# Target lattice parameter b of WSiGe (Cmmm): search over share of Ge replaced by Sn

Sought: the share of Ge replaced by Sn that gives WSiGe (Cmmm) a lattice parameter b of 8.05 Å, within 0.01 Å. All runs were made with SevenNet-l3i5 in SevenNet. No settings other than 0, 8.33, 12.5 and 25 % were considered in the calculations.

At 25 %, the first run yields 8.14 Å. The extreme setting used first gave too high a value. Consequently, only the settings on one side were left to be tried, and the run with 8.33 % followed, yielding 8.08 Å. The last step was in the right direction but insufficient, so the search is continued at 0 %, where 8.05 Å is obtained. The target 8.05 Å is thereby reached within the tolerance, and no further runs were made.